For HfAl2CdO6 (P-3m1), the biaxial strain in the (0001) plane is sought at which the volume per atom comes to 10.70 Å³ (within 0.03 Å³). Calculations with LDA in GPAW were used for this. Calculations can be carried out at -1.5, 0, +1.5 and +3 % only.

Starting at 0 %, the result is 10.87 Å³.

The value so far is too high. Since stretching a crystal usually gives it more volume, the next run uses -1.5 %, which gives 10.71 Å³. This falls within the tolerance, so the search is complete after two runs.